For KNaGeAs2 (Ima2), we vary the biaxial strain in the (001) plane until the volume per atom matches 27.909 Å³ to within 0.030 Å³, calculated with WC in SIESTA 5.4.2. No setting other than -1.5, -1, -0.5 and 0 % can be sampled.

We start at 0 % and obtain 28.259 Å³. -1 % is chosen next because the value is too high and stretching a crystal usually gives it more volume. This run gives 27.903 Å³. The search is complete after two runs, since this value matches the target within the tolerance. An interpolation between runs gives about -0.983 % for exactly 27.909 Å³.